# Searching crystals of the Cu3Au type that contain platinum for a target maximum atomic spin moment

Which of 8 crystals of the Cu3Au type that contain platinum has a maximum atomic spin moment of 7.003 μB, within 0.100 μB? The maximum atomic spin moment is determined for one candidate at a time with the unnamed code using r2SCAN.

As a starting point, the volume per atom of every candidate is available from earlier calculations, and these values are given in the following table.

| candidate | volume per atom (Å³) |
|---|---|
| Co3Pt | 12.191 |
| GdPt3 | 17.472 |
| FePt3 | 14.726 |
| MnPt3 | 14.936 |
| VPt3 | 14.808 |
| CoPt3 | 14.493 |
| Fe3Pt | 13.127 |
| NiPt3 | 14.293 |

Since earlier results for crystals of the Cu3Au type that contain platinum show that those with a larger volume per atom mostly have a larger maximum atomic spin moment, the volume per atom of each candidate offered a guide to where its maximum atomic spin moment would lie. The first candidate is CoPt3, whose maximum atomic spin moment comes out as 2.259 μB. Since the target is undershot, the next candidate is GdPt3, whose volume per atom is larger at 17.472 Å³, and it returns 7.006 μB. As this result meets the target within the tolerance, this crystal is the one being looked for, and the search was complete after two runs.